This part of the work searches over strain along [11-20] under uniaxial stress for AuSn (NiAs type) until its volume per atom matches 23.029 Å³ to within 0.005 Å³, using r2SCAN calculations in VASP. Runs are only possible at -2, -1, 0, +1 and +2 %.

First up is the run at 0 %, which gives 23.039 Å³. Our current value is too high, and stretching a crystal usually gives it more volume. That tells us which side to search, so the next setting was -2 %, giving 22.974 Å³. The target sits between the values at -2 % and 0 %. A run at -1 %, between those two, gives 23.014 Å³. The search ends without a match. The target of 23.029 Å³ falls between the results for -1 % and 0 %, two neighbouring settings, yet both miss the tolerance. 0 % comes closest at 23.039 Å³, and interpolating linearly puts the target at roughly -0.4 %.